Runs with PBEsol in the unnamed code determine at which pressure the density of Mn3Si (Pm-3n) comes to 7.626 g/cm³, within 0.010 g/cm³. Only the settings 0, 2, 4, 6 and 8 GPa are accessible to the calculations.

The first run, at 0 GPa, gives 7.548 g/cm³. The current value is too low, and pressure raises the density. The search therefore moves to 2 GPa, which yields 7.604 g/cm³.

The step was too small. Going further, to 6 GPa, gives 7.710 g/cm³. With the target bracketed by 2 GPa and 6 GPa, the run at 4 GPa gives 7.657 g/cm³. Settings 2 GPa and 4 GPa are neighbours, and their results lie on either side of the target, 7.626 g/cm³. Neither is within tolerance, so no setting qualifies. The closest result is 7.604 g/cm³, for 2 GPa, and a straight line between the two reaches the target at about 2.8 GPa.

The table lists every run above in the order carried out.

| pressure (GPa) | density (g/cm³) |
|---|---|
| 0 | 7.548 |
| 2 | 7.604 |
| 6 | 7.710 |
| 4 | 7.657 |